Using VASP and PBEsol, the ionisation energy is calculated for candidates from a set of 12 films that contain nitrogen, one at a time, until a value within 0.100 eV of 4.093 eV is found. Table: band gap of each candidate, taken from earlier calculations.

```
candidate        crystal structure                     film  band gap (eV)
Sc3InN4(100)                I4/mmm                   11.3 Å           1.19
Sc4AlInN6(010)                C2/m                   14.1 Å           0.51
TiMoN2O2(001)                 C2/m                   12.6 Å           1.33
Ta2SbN5(001)                     –  10 Å, Sb at the surface           0.56
In2B2P3N(11-20)                  –    7 Å, N at the surface           0.47
Hf2AgN3(11-20)                R-3m                    6.5 Å           1.66
Al5B2N7(110)                     –   11 Å, B at the surface           1.20
YWN3(001)                     C2/c                   11.6 Å           1.64
MgZnNF(11-20)                P-6m2                    3.5 Å           2.42
Sc2InN3(10-10)               P-3m1                   14.0 Å           0.33
Al4PN3(11-20)                 P3m1                    8.2 Å           0.95
Sc2Al2InN5(100)               C2/m                    8.8 Å           0.26
```

In earlier results for films that contain nitrogen, crystals with a larger band gap mostly also had a higher ionisation energy, and this is used to direct the search.

Starting with In2B2P3N(11-20), the calculation yields an ionisation energy of 4.591 eV. Since the value exceeds the target, the search moves to a smaller band gap. Sc2Al2InN5(100), at 0.26 eV, gives 3.994 eV. This is the crystal that was looked for. No further candidates are examined.